Adjustment of the share of Mo replaced by Cr to reach a chosen Young's modulus for FeCoMo4B4 (P4/m)

At what share of Mo replaced by Cr does the Young's modulus of FeCoMo4B4 (P4/m) reach 346 GPa, to within 2 GPa? This is answered with a series of SevenNet-l3i5 calculations in SevenNet. Runs are possible at 25, 50, 75 and 100 % and at no other setting.

We start at 75 %, which gives 335 GPa.

The result falls short of the target. To establish the direction, a further run is made at 25 %, returning 298 GPa.

A straight line through the last two runs reaches the target at about 90 %. The nearest available setting is 100 %, which gives 345 GPa.

This meets the target of 346 GPa within the tolerance, which concludes the search.